For Cu (fcc), we search for the shear strain ε_xy that gives an energy above the undeformed crystal of 1.1 meV/atom within 0.2 meV/atom, calculating each setting with PBEsol in the unnamed plane-wave code. Keep in mind that calculations are available only at +0.29, +0.57, +0.86, +1.14, +1.43, +1.71 and +2 %, so the answer has to be one of these settings.

The first run, at +1.14 %, gives 1.7 meV/atom. So far the result is too high. Recall that the energy rises as the crystal is deformed further. Following that, we try +0.29 % next and obtain 0.1 meV/atom. With the target bracketed by +0.29 % and +1.14 %, we choose +0.86 % between them and get 1.0 meV/atom. That is close enough to the target of 1.1 meV/atom, and the search ends after three runs.